Finding a crystal with a given density among crystals of space group P2_1

The aim is to find which of 9 crystals of space group P2_1 has a density of 6.2 g/cm³, within 0.1 g/cm³. The density is calculated with PBEsol in the unnamed plane-wave code, one candidate at a time.

The table below gives the known mean atomic mass of every candidate.

| candidate | mean atomic mass (u) |
|---|---|
| NiPdSi2 | 55 |
| NbMnGe2 | 73 |
| Mg2AlInP2O10 | 26 |
| CrCoSi2 | 42 |
| NbMnSn2 | 96 |
| CoRuSi2 | 54 |
| Co2SiGe | 55 |
| LaTaO4 | 64 |
| NbMnSi2 | 51 |

Among crystals of space group P2_1, a higher mean atomic mass has mostly gone together with a higher density in earlier results, and the search uses this as a guide. We begin with CoRuSi2, for which the calculation gives 7.6 g/cm³. Since the last result is too high, CrCoSi2 is chosen next for its lower mean atomic mass of 42 u. The calculation gives 6.2 g/cm³. This is the crystal the search was looking for, so no further candidates need to be checked.